Which of 13 cadmium-doped crystals has a change in volume per atom of 1.10 %, within 0.10 %? The change in volume per atom is calculated with PET-OMat-S in UPET, one candidate at a time. Known from earlier calculations, the distance to the site's neighbours of each candidate is given in the following table.

| candidate | crystal structure | defect | mean distance to neighbours (Å) |
|---|---|---|---|
| Li3MnO2F2 | Cmmm | Cd-doped, cell of 32 atoms | 2.1353 |
| ScGaN2 | R-3m | Cd-doped, cell of 28 atoms | 2.3401 |
| Au5Sn | R32 | Cd-doped, cell of 24 atoms | 2.9677 |
| AlPt3 | I4/mcm | Cd-doped, cell of 32 atoms | 2.8522 |
| InSb | Cmcm | Cd-doped, cell of 24 atoms | 3.1564 |
| MgPd5P | P4/mmm | Cd-doped, cell of 28 atoms | 2.8608 |
| RbZnF3 | cubic perovskite | Cd-doped, cell of 40 atoms | 2.2337 |
| NaTiCu3Se4 | P-43m | Cd-doped, cell of 36 atoms | 2.6528 |
| CaLiSn | P-6m2 | Cd-doped, cell of 36 atoms | 2.9089 |
| InSe | rock salt | Cd-doped, cell of 32 atoms | 2.9110 |
| LaScAl4 | Pmma | Cd-doped, cell of 24 atoms | 2.7941 |
| Al2CuRu | P4/mmm | Cd-doped, cell of 32 atoms | 2.6846 |
| Sc3GaO6 | R-3 | Cd-doped, cell of 40 atoms | 2.2843 |

To pick the next candidate, we use a trend seen in earlier results for cadmium-doped crystals: a larger distance to the site's neighbours mostly comes with a smaller change in volume per atom. First, Cd-doped Li3MnO2F2 is calculated, giving 3.82 %. Too high. A larger distance to the site's neighbours is needed, so Cd-doped Al2CuRu (2.6846 Å) is next, giving 1.68 %. Taking a straight line through the last two points, the target falls at a distance to the site's neighbours of about 2.8335 Å. Nearest among the rest is Cd-doped AlPt3 at 2.8522 Å, giving 1.10 %. The search among the candidates therefore ends with this crystal, whose result lies within the tolerance.